### Identifying a crystal with a prescribed substitution energy among germanium-doped crystals that contain sulfur

This section searches 10 germanium-doped crystals that contain sulfur for one whose substitution energy equals 0.801 eV, allowing a deviation of 0.100 eV. Each candidate is calculated separately in VASP with r2SCAN.

Earlier calculations provide the change in volume per atom for every candidate. These values are collected below.

| candidate | crystal structure | defect | change in volume (%) |
|---|---|---|---|
| Cu3AsS4 | P-43m | Ge-doped, cell of 32 atoms | −0.43 |
| GaCuS2 | R-3m | Ge-doped, cell of 28 atoms | 0.47 |
| PdSbS | P2_13 | Ge-doped, cell of 24 atoms | −1.74 |
| LiZnPS4 | I-4 | Ge-doped, cell of 35 atoms | 1.17 |
| Al2CdS4 | I-4 | Ge-doped, cell of 35 atoms | 1.10 |
| ZnAg2SnS4 | I-4 | Ge-doped, cell of 32 atoms | −1.68 |
| BPS4 | I-4 | Ge-doped, cell of 30 atoms | 5.80 |
| TlS | I4/mcm | Ge-doped, cell of 32 atoms | −0.66 |
| ScAl2InS6 | R3 | Ge-doped, cell of 40 atoms | 0.92 |
| Cu2HgSnS4 | I-42m | Ge-doped, cell of 32 atoms | −1.73 |

The choice of candidates draws on earlier results for germanium-doped crystals that contain sulfur, which indicate that a larger change in volume per atom mostly goes together with a higher substitution energy.

1. As the first candidate, Ge-doped TlS is calculated, yielding a substitution energy of −0.233 eV.
2. This value is too low, so a crystal with a larger change in volume per atom is considered next: Ge-doped ScAl2InS6, whose change in volume per atom is 0.92 %. It gives 2.963 eV.
3. Linear estimation from the two latest results indicates a change in volume per atom of about −0.15 %. Of those remaining, Ge-doped Cu3AsS4 (−0.43 %) is the nearest, and it gives −1.199 eV.
4. A linear estimate from the last two results puts the target near a change in volume per atom of 0.22 %. The closest remaining candidate is Ge-doped GaCuS2 (0.47 %), which yields 0.764 eV.

As this value is within the tolerance of the target, the search is concluded, and this crystal is the one sought.